# Finding the pressure that gives HfTaNb2N4 (P2/m) a chosen lattice parameter a

Here we want to know what pressure brings the lattice parameter a of HfTaNb2N4 (P2/m) to 5.3501 Å, within a tolerance of 0.0030 Å. Each step is a calculation with SCAN using VASP. Keep in mind that runs can only be done at the following settings: 0, 2.5, 5 and 10 GPa.

The first calculation, at 0 GPa, gives 5.4028 Å. So far the value is too high. Since pressure usually shortens the lattice parameters, the next setting should lie on the side this points to, so we try 2.5 GPa. It gives 5.3890 Å. Using a straight line through the two latest results, the estimate is about 9.5 GPa. The closest setting we can use is 10 GPa, and it yields 5.3514 Å. That is within the tolerance of the target, so the search is finished.